# Crystals that contain chlorine screened for a given density of states near the Fermi level

Calculations with vdW-DF-C09 in SIESTA were run one candidate at a time to find which of 8 crystals that contain chlorine had a density of states near the Fermi level of 0.303 states/eV per atom, within 0.030 states/eV per atom.

Before the search, the mean atomic mass of every candidate was already known. The values are listed here.

```
candidate	structure	mean atomic mass (u)
GaSbCl	P-3m1	76
Cs2MnTlCl6	Fm-3m	74
NbWN2Cl2	Cm	63
AgSbCl4	P-1	62
MoCl	R-3m	66
VBrClO	Imm2	46
SrHgCl3	R3c	79
ScCl	R-3m	40
```

Among crystals that contain chlorine, earlier results indicated that the density of states near the Fermi level was mostly lower where the mean atomic mass was higher. The search was guided by this. We started with GaSbCl, which gave 0.364 states/eV per atom. The result was above the target, and we moved to a higher mean atomic mass with SrHgCl3 (79 u), which gave 0.331 states/eV per atom. This was the crystal in question, found after two runs.